Aim: find the pressure at which LiTaO3 (R-3c) has a mean nearest-neighbour distance of 1.868 Å (tolerance 0.005 Å). Method: PET-MAD-S 1.6, run in UPET 0.3.1. Possible settings for the runs: 0, 4, 8, 12 and 16 GPa only.

At 0 GPa the result is 1.964 Å.

As the value is too high and pressure usually brings the atoms closer together, the search moves to 4 GPa. This gives 1.932 Å.

A straight line through the last two runs reaches the target at about 12.0 GPa. Nearest available setting is 12 GPa, which gives 1.884 Å.

From a linear estimate the target lies at about 14.7 GPa. The run at 16 GPa, as near as is available, gives 1.865 Å.

Inside the tolerance, so search finished. Total: four runs.